# Search for a prescribed maximum zone-centre phonon frequency without LO shift among crystals that contain gallium

This search identifies, among 10 crystals that contain gallium, a crystal whose maximum zone-centre phonon frequency without LO shift equals 433.3 cm⁻¹ within 20.0 cm⁻¹, calculating one candidate at a time (PET-OMAD-S, UPET 0.3.1). The table gives the known mean atomic mass of every candidate.

| candidate | structure | mean atomic mass (u) |
|---|---|---|
| GaCu7 | P2/m | 64.3 |
| GaInB2N4 | R3m | 32.8 |
| GaInSbP | Pmm2 | 84.3 |
| CaAl2GaAs | P3m1 | 47.7 |
| Ga4InP5 | Imm2 | 54.9 |
| AlGa3InP5 | R3m | 50.6 |
| Al4Ga4SbAs7 | Pm | 64.6 |
| YAl6GaN8 | Pm | 27.0 |
| AlGa2In2N5 | I-4m2 | 46.6 |
| GaBPN | P3m1 | 31.4 |

The choice is guided by earlier results for crystals that contain gallium: those with a higher mean atomic mass mostly have a lower maximum zone-centre phonon frequency without LO shift.

For GaBPN, the first candidate, the maximum zone-centre phonon frequency without LO shift is 857.2 cm⁻¹. The value is too high. Ga4InP5, with a higher mean atomic mass (54.9 u), gives 370.6 cm⁻¹. A linear estimate places the target near a mean atomic mass of 51.9 u. The closest remaining candidate, AlGa3InP5 at 50.6 u, yields 439.2 cm⁻¹. With this result, the crystal matching 433.3 cm⁻¹ is found.